Which of 8 crystals that contain carbon has a shear modulus of 199.2 GPa, within 1.0 GPa? We calculate the shear modulus of one candidate at a time with PBE in CP2K. The following table collects the formation energy of each candidate, as known from earlier calculations.

```
candidate  structure  formation energy (eV/atom)
GePb2C          P3m1                       1.013
Ta2CS           R-3m                      -0.750
Sc3AlC         Pm-3m                      -0.637
TiSi2C3        I-4m2                      -0.135
Ge3C          Pmn2_1                       0.455
Sn2PbC3         P3m1                       1.078
TaGaC2           R3m                       0.225
Hf4C3N         Pm-3m                      -1.341
```

Among crystals that contain carbon, a higher formation energy mostly goes with a lower shear modulus, according to earlier results. The search uses this to pick its next candidate. The search starts with GePb2C. Its shear modulus is 19.5 GPa. The result falls short. The next candidate, Hf4C3N, has a lower formation energy of -1.341 eV/atom and yields 199.0 GPa. This is the crystal the search is after, found after two runs.